Calculations with rev-vdW-DF2 in VASP 6.6.1 are used to find the pressure at which the volume per atom of AlGaBN3 (Cm) equals 8.71 Å³ to within 0.04 Å³. Runs can only be made at the following settings: 0, 4, 8 and 16 GPa.

The first run, at 0 GPa, gives 9.44 Å³. Status: the value is too high. It is known that pressure lowers the volume per atom. Setting 8 GPa lies on the side this indicates, and its result is 9.06 Å³.

By a linear estimate the target lies at about 15.4 GPa. The nearest setting, 16 GPa, is run next and gives 8.72 Å³. This is within tolerance of the target, and the search ends.